Among 9 crystals that contain strontium, one with a bulk modulus of 33.24 GPa within 4.00 GPa is sought. Candidates are calculated one after another using MACE-MPA-0 in MACE 0.3.16.

From earlier calculations, the candidates have the following values of volume per atom.

```
candidate,structure,volume per atom (Å³)
BaSrNb2O6,Fm-3m,13.94
Sr2CdOsO6,Fm-3m,14.38
SrCu7O12,Im-3,10.12
SrCa2Te3,C2/c,34.53
BaSrBi4O12,P2/m,17.71
BaSrCu2O4,P-1,15.93
SrLi8MgB4O12,P2/m,10.25
SrZrRu2Si2,P4mm,20.37
SrMgCuP2,P3m1,21.42
```

Earlier results for crystals that contain strontium show that those with a larger volume per atom mostly have a lower bulk modulus. This trend guides the choice of candidates.

The first candidate is SrLi8MgB4O12, with a bulk modulus of 75.91 GPa. A result above the target calls for a crystal with a larger volume per atom. The next candidate, BaSrCu2O4 (15.93 Å³), gives 83.75 GPa. With BaSrCu2O4, the result moves away from the target, which shows that the volume per atom is not all that counts. The search is continued. As the result exceeds the target, the next candidate has a larger volume per atom. This is SrMgCuP2, at 21.42 Å³, which gives 53.97 GPa. Since the result is too high, SrCa2Te3 is chosen next for its larger volume per atom (34.53 Å³). Its calculation yields 33.52 GPa. This crystal thus meets the target of 33.24 GPa within the tolerance and ends the search after four runs.